We want to find, among 13 crystals that contain silicon, one with a density of 4.477 g/cm³ (within 0.300 g/cm³). Each candidate is calculated in turn using PBEsol in SIESTA. The mean atomic mass is already known for every candidate, as listed below.

```
candidate	mean atomic mass (u)
HfWSi (half-Heusler)	130.14
Si3SnC4 (P-43m)	31.38
Cd2SiGeO6 (R-3)	42.15
Na4SiGeO6 (Cm)	24.06
CaRh2Si2 (I4/mmm)	60.41
TiPtSi2 (Pmmm)	74.78
HfTiMo2Si4 (Pm)	66.32
HfSi (Cmcm)	103.29
Ni7RuSi8 (Cm)	46.04
ScNbSiGeTe8 (Cm)	104.95
HfTi2NbSi4 (Pmmm)	59.93
Si4Ge4PbC (R3m)	62.21
ZrSi2N4 (P2_1/m)	29.06
```

For crystals that contain silicon, earlier results show that those with a higher mean atomic mass mostly have a higher density. That helps decide which candidate to try next.

First up is HfTi2NbSi4, and its density is 6.492 g/cm³.

Too high, so the next choice is Si3SnC4, whose mean atomic mass is lower at 31.38 u. The result is 4.438 g/cm³.

So this is the one, and the search ends after two runs.